One of 9 crystals that contain cerium is to be found whose shear modulus is 42.5 GPa, to within 2.0 GPa. SevenNet-l3i5 calculations in SevenNet treat one candidate at a time. Known formation energies of the candidates, from earlier calculations:

```
candidate,structure,formation energy (eV/atom)
LaCeTa2Te2,P4mm,-0.413
Ce2CuO4,I4/mmm,-2.686
CeNi2SiGe,I4mm,-0.746
CeGa2Ir2,I4/mmm,-0.659
Ce2LuYO6,P3m1,-3.391
Ce2TiAlO6,P4/mmm,-3.144
Ce3ZrO8,P4/mmm,-3.392
Ba2CeNbO6,P4/mmm,-2.923
Ce2AuO4,I4/mmm,-2.382
```

Earlier results for crystals that contain cerium show that those with a higher formation energy mostly have a lower shear modulus. This guides the choice.

The first candidate is LaCeTa2Te2. Its shear modulus comes out as 11.2 GPa. Too low, so next a crystal with a lower formation energy: Ce2AuO4, at -2.382 eV/atom. It gives 29.5 GPa. The value falls short of the target, so the choice moves to a lower formation energy. Ba2CeNbO6 (-2.923 eV/atom) gives 58.8 GPa. The last two results give a linear estimate of about -2.622 eV/atom for the formation energy. Among the rest, Ce2CuO4 (-2.686 eV/atom) is nearest. It gives 42.2 GPa. That is the crystal we were looking for, found after four runs.